**Tuning the minimum direct gap of K2TeCl6 (Fm-3m) through the pressure**

In this section I look for the pressure that brings the minimum direct gap of K2TeCl6 (Fm-3m) to 3.73 eV, within 0.01 eV, with calculations done in the unnamed plane-wave code at the B3LYP level. These calculations start from crystal structures which had been relaxed with PBEsol beforehand. Only the settings 0, 1, 2 and 4 GPa were available for the runs.

I started with a run at 0 GPa, which gives 3.91 eV.

Run one used an end setting and came out too high. That leaves settings on one side only. Next is 1 GPa, which gives 3.84 eV.

A straight line through the last two runs reaches the target at about 2.6 GPa, so the next run was made at the nearest available setting, 2 GPa, which gives 3.80 eV.

The last two runs give a straight line that meets the target at roughly 3.7 GPa, and the run at the closest available setting, 4 GPa, gives 3.73 eV.

This is close enough to the target of 3.73 eV, so the search ended after four runs.